Finding the biaxial strain in the (0001) plane that gives Pd4Se3S5 (R3) a chosen density

Using UPET with PET-OMAD-S, we search for the biaxial strain in the (0001) plane at which Pd4Se3S5 (R3) reaches a density of 6.393 g/cm³, within 0.009 g/cm³. Calculations are available only at the following settings: -1.6, -0.8, 0, +0.8 and +1.6 %.

We start at −1.6 % and obtain 6.503 g/cm³.

The value so far is too high. Since stretching a crystal usually lowers its density, the next setting should lie on the side this indicates, so we try 0 %. It gives 6.412 g/cm³.

Since the last step helped but did not go far enough, the next run is at +0.8 %. It gives 6.369 g/cm³.

The results for 0 % and +0.8 % enclose the target of 6.393 g/cm³. These two settings are neighbours, so there is nothing in between to try, and neither result lies within the tolerance. The closest result is the one for 0 %, namely 6.412 g/cm³. On a straight line between the two, the target corresponds to roughly +0.35 %.